Using CP2K 2026.2 with LDA, we searched for the biaxial strain in the (100) plane that brought the minimum optical phonon frequency of TiAl (P4/mmm) to 251.1 cm⁻¹, within a tolerance of 2.0 cm⁻¹. Only the settings -2.4, -1.2, 0, +1.2 and +2.4 % were available for the calculations.

The first run, at 0 %, gave 271.6 cm⁻¹. The first value was too high. To find the direction of change, a run at -2.4 % was added, yielding 287.5 cm⁻¹.

A linear estimate based on the last two runs gave about +3.1 %, and the next calculation was made at the nearest setting, +2.4 %. It gave 252.2 cm⁻¹. With this value within the tolerance, the search ended.